We search 13 crystals of two elements for one with a density of 8.034 g/cm³, within 0.400 g/cm³, and calculate each candidate in turn with SevenNet-l3i5 in SevenNet 0.13.0.

Below, each candidate comes with its known mean atomic mass.

| candidate | structure | mean atomic mass (u) |
|---|---|---|
| Hf2Cu | cubic Laves | 140 |
| CuO | P6_3mc | 40 |
| Na2S | P6_3/mmc | 26 |
| PdN2 | I4_1/amd | 45 |
| NiGe | zinc blende | 66 |
| MgTe | rock salt | 76 |
| Ni3Sn | I4/mmm | 74 |
| SiGe | NiAs type | 50 |
| AgW | CsCl type | 146 |
| Cu3Pt | R-3m | 96 |
| Ru5Mo | P-3m1 | 100 |
| CaSi | Cmcm | 34 |
| NbAs | I4_1md | 84 |

We choose candidates using a trend from earlier results for crystals of two elements: where the mean atomic mass is higher, the density is mostly higher. The first candidate is PdN2, and its density comes out as 5.604 g/cm³. The result is too low. Next comes NiGe, whose mean atomic mass is higher at 66 u, and it yields 5.935 g/cm³. The value falls short, and NbAs (mean atomic mass 84 u, which is higher) comes next, giving 7.806 g/cm³. This crystal matches the target of 8.034 g/cm³, and the search ends.